Search among 10 crystals that contain aluminium for a Young's modulus of 559 GPa, tolerance 10 GPa. Method: PET-OMAD-S in UPET 0.3.1, one candidate per run. Earlier runs already give the formation energy for all candidates. See the table.

| candidate | structure | formation energy (eV/atom) |
|---|---|---|
| AlGa2InSb4 | P-42m | -0.0993 |
| ScAlInAs3 | Imm2 | -0.4535 |
| ScAlIn2N4 | R-3m | -0.6920 |
| Al3P3N8 | R-3m | -0.8198 |
| AlIn5Sb4As2 | P3m1 | -0.1041 |
| Zr3Hf3Al6C10 | P-3m1 | -0.6125 |
| AlGa2P3 | P3m1 | -0.4567 |
| ScAl2 | cubic Laves | -0.4877 |
| Al7InSb3As2P3 | Pm | -0.2857 |
| Sc2AlC2 | I4/mmm | -0.4574 |

Guide for the choice: among crystals that contain aluminium, a higher formation energy has mostly come with a lower Young's modulus in earlier results.

1. We start with AlGa2P3. Result: 112 GPa.
2. Too low, so we look for a lower formation energy. Al3P3N8 has -0.8198 eV/atom. It gives 560 GPa.

This is the crystal that was looked for. The search ends after two runs.